## Finding the biaxial strain in the (001) plane at which Ta2O5 (C2/c) reaches a target density

The aim is to find the biaxial strain in the (001) plane at which Ta2O5 (C2/c) has a density of 8.82 g/cm³, to within 0.01 g/cm³. I use r2SCAN+SOC in the unnamed code. I can run calculations only at the following settings: -1.5, -1, -0.5 and 0 %.

Run one, at -1 %: 8.87 g/cm³.

Result so far: too high. It is known that stretching a crystal usually lowers its density, which points to -0.5 %. That run gives 8.82 g/cm³. That is within the tolerance, so the search ends here.